# Target mean nearest-neighbour distance of W2Se3S (P3m1): scan over strain along [1-100] under uniaxial stress

We searched for the strain along [1-100] under uniaxial stress that brought the mean nearest-neighbour distance of W2Se3S (P3m1) to 2.4851 Å, within 0.0007 Å, using PBE+D3(BJ) calculations in VASP 6.6.1. Runs could be carried out only at -1.5, -1, -0.5 and 0 %.

At −1 %, the first calculation gave 2.4871 Å.

So far the value had been too high. It is established that stretching a crystal usually moves its atoms apart, so −1.5 % was chosen for the next run, and it gave 2.4835 Å.

The search ended without a match. Between −1.5 % and −1 %, which are neighbours among the available settings, the result crossed 2.4851 Å, yet neither value was close enough. Of the two, −1.5 % was closer with 2.4835 Å. Interpolating linearly gave an estimate of about −1.28 %.